**Biaxial strain in the (100) plane required for a target band gap of SiGe9 (Imm2)**

Calculations with RPBE in SIESTA 5.4.2 determine the biaxial strain in the (100) plane at which the band gap of SiGe9 (Imm2) comes to 0.38 eV, within 0.01 eV. Structures had been relaxed with PBEsol before these calculations. Settings other than -1.5, -1, -0.5 and 0 % are not available.

The search begins at 0 %, giving 0.45 eV. The first run used an extreme setting and gave a value that is too high, which leaves settings on one side only. The next is -1 %, giving 0.38 eV. The result is within the tolerance, so the search stops here, after two runs.